We sought, among 12 crystals that contain magnesium, a crystal with an effective electron mass of 0.902 mₑ, within 0.030 mₑ. The effective electron mass was calculated for one candidate at a time with PBEsol in Quantum ESPRESSO. The following table lists, for each candidate, the minimum direct gap established in earlier calculations.

| candidate | structure | minimum direct gap (eV) |
|---|---|---|
| CaMgTi2O6 | Imm2 | 2.41 |
| Ca2MgP2H4O10 | P-1 | 5.69 |
| MgZn4SeS4 | R3m | 1.59 |
| RbYMg4As4 | P2/m | 0.83 |
| MgGa2GeN4 | I-4 | 1.97 |
| Mg2HgS3 | P3m1 | 1.01 |
| Mg2ZrTiO6 | Fm-3m | 1.17 |
| MgTa2O6 | P4_2/mnm | 2.98 |
| Mg3HgO4 | Cm | 0.58 |
| MgAg2SiSe4 | I-4 | 1.06 |
| Mg3Cd3SeS5 | P3m1 | 1.58 |
| BaLi2MgAsPO8 | P3 | 4.45 |

Previous results for crystals that contain magnesium show a general tendency for the effective electron mass to be larger when the minimum direct gap is larger, and candidates were chosen with this in mind.

1. We began with MgZn4SeS4, obtaining an effective electron mass of 0.165 mₑ.
2. This is too low, so a crystal with a larger minimum direct gap was chosen next: MgTa2O6, with a minimum direct gap of 2.98 eV. It gives 1.661 mₑ.
3. From the last two results, a linear estimate gives a minimum direct gap of approximately 2.27 eV. Among the candidates not yet calculated, CaMgTi2O6 (2.41 eV) is nearest, and its value is 0.888 mₑ.

This is the crystal sought, identified after three runs.